## A screen of crystals that contain gallium for a chosen band gap

We sought, among 13 crystals that contain gallium, one with a band gap of 1.581 eV, within 0.100 eV. The band gap was calculated for one candidate at a time, using PBE0 in VASP. For the geometries, we relied on an earlier relaxation with PBEsol. Already known for all candidates, the mean atomic mass is shown below.

| candidate | mean atomic mass (u) |
|---|---|
| Ga2InAs3 (Imm2) | 79.8 |
| GaAlP2 (Pmm2) | 39.7 |
| Ga6AsP3N2 (P1) | 51.2 |
| Ga3InN4 (P-43m) | 47.5 |
| ScAlGaN3 (Cm) | 30.6 |
| GaIn2Cu3Se6 (P-4m2) | 80.3 |
| ScAlGaN3 (P3m1) | 30.6 |
| GaAlP2 (P3m1) | 39.7 |
| AlGaIn2As4 (Pmm2) | 78.3 |
| AlGaS3 (Cm) | 38.6 |
| YSc4GaN6 (P4mm) | 35.2 |
| AlGaO3 (R3c) | 28.9 |
| Ga2InB2N5 (I-4m2) | 34.6 |

Guided by earlier results for crystals that contain gallium, candidates were chosen on the basis that a higher mean atomic mass mostly goes with a smaller band gap among them.

The first candidate, ScAlGaN3 (Cm), gives a band gap of 4.872 eV.

With the value above the target, we turned to AlGaIn2As4, whose mean atomic mass is higher at 78.3 u, giving 1.799 eV.

Next, GaIn2Cu3Se6 was chosen for its higher mean atomic mass of 80.3 u, since the previous value was too high. It yields 1.451 eV.

With the value below the target, we turned to Ga2InAs3, whose mean atomic mass is lower at 79.8 u, giving 1.565 eV.

Accordingly, this is the crystal being sought, found after four runs.